# Target maximum zone-centre phonon frequency without LO shift: a search over crystals that contain aluminium

The aim is to find, among 10 crystals that contain aluminium, one with a maximum zone-centre phonon frequency without LO shift of 320.25 cm⁻¹ (tolerance 20.00 cm⁻¹). Each candidate is calculated in turn with PBE in the unnamed code. Each candidate's bulk modulus, from earlier calculations:

| candidate | structure | bulk modulus (GPa) |
|---|---|---|
| GaAlN2 | Cm | 183.27 |
| Sc4Al3InN8 | C2/m | 200.08 |
| ScAl3O6 | R3 | 206.48 |
| AlSb | wurtzite | 49.33 |
| AlInSbN | P3m1 | 63.41 |
| AlGa2As2P | Pm | 68.07 |
| Al4SiC2 | R-3m | 117.06 |
| AlIn2As3 | P3m1 | 49.52 |
| YAlO3 | Imma | 185.26 |
| Al2GaSb2As | P3m1 | 52.02 |

Earlier results show that, for crystals that contain aluminium, the maximum zone-centre phonon frequency without LO shift is mostly higher when the bulk modulus is higher. This guides which candidate comes next.

For YAlO3, the first candidate, the result is 733.82 cm⁻¹.

Above the target, hence AlSb next, whose bulk modulus of 49.33 GPa is lower. Result: 310.53 cm⁻¹.

This lies close enough to the target of 320.25 cm⁻¹, which makes this crystal the answer.